**Searching crystals of the WC type for a target density**

Which of 15 crystals of the WC type has a density of 9.912 g/cm³, within 0.400 g/cm³? We calculate the density for one candidate at a time, with PBEsol in GPAW. For each candidate, the table shows its known mean atomic mass.

| candidate | mean atomic mass (u) |
|---|---|
| NiAg | 83.3 |
| NbAg | 100.4 |
| SnS | 75.4 |
| WS | 108.0 |
| HfTe | 153.0 |
| NbCu | 78.2 |
| TiTa | 114.4 |
| NbRu | 97.0 |
| CrP | 41.5 |
| IrRu | 146.6 |
| MoC | 54.0 |
| TiO | 31.9 |
| InP | 72.9 |
| AgPt | 151.5 |
| TiN | 30.9 |

A rule of thumb guides the next pick. In earlier results for crystals of the WC type, those with a higher mean atomic mass mostly have a higher density. We start with NbCu. The result is 8.759 g/cm³. That is too low. So the next crystal should have a higher mean atomic mass. We pick NiAg, with 83.3 u. It gives 10.155 g/cm³. The result is within the tolerance of the target value. This crystal is the answer.